We want the mean nearest-neighbour distance of InP (zinc blende) to come to 2.398 Å, give or take 0.009 Å, and we look for the share of In replaced by Al that does this. Each run is a PET-OMAD-S calculation in UPET. Keep in mind that runs are possible only at 0, 25, 50, 75 and 100 %.

The first run, at 100 %, gives 2.369 Å. With the first run at one end of the range giving too low a value, the search can only continue toward the other end. The next step is 50 %, which yields 2.421 Å. A linear estimate from the last two runs puts the target near 72 %. We run at 75 %, the closest available setting, and get 2.395 Å. That is within the tolerance, and the search ends here.